We want the biaxial strain in the (001) plane at which BaTiO3 (cubic perovskite) has a volume per atom of 12.946 Å³, give or take 0.030 Å³. To find it we run PBE calculations with GPAW 26.7.0. Now, runs can be done at -1.6, -0.8, 0, +0.8 and +1.6 %, but not at any other setting.

First we try 0 %. That gives 13.084 Å³.

The value so far is too high, and since stretching a crystal usually gives it more volume, the next setting to try is -0.8 %, which gives 12.952 Å³. This lands close enough to 12.946 Å³, so we are done after two runs.